Here the target is a volume per atom of 20.7 Å³ for IrSn2 (fluorite), within 0.1 Å³, and the quantity we vary is the pressure. Calculations are done with PBEsol in VASP. Keep in mind that calculations are available only at 0, 1, 2 and 4 GPa, so the answer has to be one of these settings.

Starting at 1 GPa, we find 21.2 Å³. So far the result is too high. Recall that pressure lowers the volume per atom. Following that, we try 2 GPa next and obtain 21.0 Å³. A straight line through the last two runs reaches the target at about 3.5 GPa. The nearest available setting is 4 GPa, which gives 20.7 Å³. This meets the target of 20.7 Å³ within the tolerance, so no further runs are needed.